Setting the lattice parameter b of CoNiAs2 (Pmma) through the choice of share of As replaced by P

Which share of As replaced by P gives CoNiAs2 (Pmma) a lattice parameter b of 3.491 Å, within 0.009 Å? Runs with PET-OMat-S in UPET settle it. No setting other than 0, 25, 50, 75 and 100 % can be run.

A first calculation at 25 % yields 3.546 Å. Too high. With a single point the direction is unknown, so we try 75 %, which gives 3.456 Å. From a straight line through the last two points, the target lies at about 56 %. At 50 %, the nearest available setting, the run gives 3.488 Å. The result is close enough to 3.491 Å, and the search ends here.